# Screening crystals that contain nitrogen for a target effective electron mass

The search looks among 12 crystals that contain nitrogen for one with an effective electron mass of 1.06 mₑ, to within 0.04 mₑ. Candidates are calculated one after the other with BLYP in SIESTA 5.4.2. The crystal structures had been relaxed with PBE before these calculations. Earlier calculations give the minimum direct gap of each candidate, as listed below.

```json
[
  {"candidate": "Zr3Si3N8", "structure": "R3", "minimum direct gap (eV)": 2.5},
  {"candidate": "Zr3Sn3N8", "structure": "R3", "minimum direct gap (eV)": 1.2},
  {"candidate": "ScGaIn3N5", "structure": "R3m", "minimum direct gap (eV)": 0.5},
  {"candidate": "Al4P3N", "structure": "R3m", "minimum direct gap (eV)": 0.5},
  {"candidate": "Al3B5N8", "structure": "C2", "minimum direct gap (eV)": 3.0},
  {"candidate": "YGaIn3N5", "structure": "R3m", "minimum direct gap (eV)": 0.3},
  {"candidate": "Y3AlIn2N6", "structure": "P4mm", "minimum direct gap (eV)": 0.5},
  {"candidate": "Zr3Ge3N8", "structure": "R3", "minimum direct gap (eV)": 1.3},
  {"candidate": "YScInN3", "structure": "P3m1", "minimum direct gap (eV)": 2.1},
  {"candidate": "ScInN2", "structure": "P3m1", "minimum direct gap (eV)": 1.3},
  {"candidate": "Y3GaIn2N6", "structure": "P4mm", "minimum direct gap (eV)": 0.4},
  {"candidate": "Ge3N4", "structure": "P6_3/m", "minimum direct gap (eV)": 1.7}
]
```

The choice is guided by a trend seen in earlier results for crystals that contain nitrogen: those with a larger minimum direct gap mostly show a larger effective electron mass.

1. The calculation for Y3AlIn2N6, the first candidate, gives 0.13 mₑ.
2. To bring the value up, a crystal with a larger minimum direct gap is chosen: Zr3Si3N8, at 2.5 eV. It gives 1.00 mₑ.
3. Since the value is too low, the search turns to a larger minimum direct gap, choosing Al3B5N8 (3.0 eV). It gives 1.06 mₑ.

That matches the target of 1.06 mₑ, and the search stops with this crystal.